## Selection from crystals that contain arsenic by lattice thermal conductivity at 300 K

A crystal with a lattice thermal conductivity at 300 K of 11.5 W/(m K), within 1.0 W/(m K), was sought among 10 crystals that contain arsenic. The lattice thermal conductivity at 300 K was calculated for one candidate after another with PET-OMat-S in UPET.

Earlier calculations have already provided the Debye temperature of every candidate. These values are listed here:

| candidate | elastic Debye temperature (K) |
|---|---|
| Al6AsN5 (P31m) | 735.5 |
| AlIn2As2P (Cm) | 290.1 |
| Al3AsP2 (P-4m2) | 472.2 |
| Al7Sb2As2P3 (R3m) | 377.3 |
| AlIn5As3P3 (P3m1) | 277.8 |
| Ga7Sb2As2P3 (R3m) | 313.1 |
| B7Sb2As2P3 (R3m) | 652.6 |
| AlGa2As2P (I-4m2) | 363.9 |
| AlIn2SbAs2 (Cm) | 244.9 |
| Al3AsP2 (P3m1) | 474.1 |

The candidates were chosen with the help of earlier results for crystals that contain arsenic, in which a higher Debye temperature mostly goes together with a higher lattice thermal conductivity at 300 K.

A value of 19.0 W/(m K) was obtained for AlIn5As3P3, the first candidate. To bring the result down, AlIn2SbAs2 was taken next, as its Debye temperature of 244.9 K is lower. It gave 10.6 W/(m K). This crystal is therefore the one that was looked for, and the search was ended there.